Among 9 films with (100) faces, we look for an ionisation energy of 4.099 eV, allowing a tolerance of 0.040 eV. The ionisation energy is computed with WC in SIESTA, one candidate at a time. Relaxation of the crystal structures had been carried out earlier, with r2SCAN.

Earlier calculations provide the band gap for every candidate. These values are collected below.

\begin{tabular}{lrrr}
\hline
candidate & crystal structure & film & band gap (eV) \\
\hline
MgCd2S3(100) & Pmn2\_1 & 4.1 Å & 2.794 \\
AlIn2SbAs2(100) & Imm2 & 8.5 Å & 1.020 \\
Ga5As3P2(100) & Imm2 & 3.9 Å & 1.763 \\
Mg4ZnO5(100) & C2/m & 12.9 Å & 0.278 \\
Cd6TeS5(100) & C2 & 18.9 Å & 1.203 \\
Sr2GaSbO6(100) & I4/m & 5.5 Å & 1.983 \\
CsAuBr3(100) & I4/mmm & 3.8 Å & 0.288 \\
In3As2P(100) & Imm2 & 6.4 Å & 0.556 \\
GaIn4As5(100) & I-4 & 19.0 Å & 0.709 \\
\hline
\end{tabular}

Earlier results for films with (100) faces show a tendency for the ionisation energy to be higher when the band gap is larger. This is used to guide the selection. A first calculation for Sr2GaSbO6(100) yields 4.977 eV. Since the result is too high, the next candidate should have a smaller band gap. We choose GaIn4As5(100), with 0.709 eV, and obtain 4.490 eV. Because this is too high, the search moves to Mg4ZnO5(100), a crystal with a smaller band gap of 0.278 eV. Its result is 4.073 eV. This value agrees with the target of 4.099 eV within the tolerance, so this crystal is the one looked for.